### Search over biaxial strain in the (0001) plane for a wanted volume per atom of In3As2P (P3m1)

At which biaxial strain in the (0001) plane does the volume per atom of In3As2P (P3m1) come to 29.8 Å³, within 0.1 Å³? Calculations with SevenNet-l3i5, run in SevenNet 0.13.0, are used to settle this. No runs can be made between the listed settings, which are -1.5, 0, +1.5 and +3 %.

The search begins at 0 %, where the calculation gives 28.6 Å³.

The value obtained so far is too low. Because stretching a crystal usually gives it more volume, the search moves to +3 %, which gives 29.8 Å³.

This meets the target within the allowed tolerance, and the search ends with two runs in total.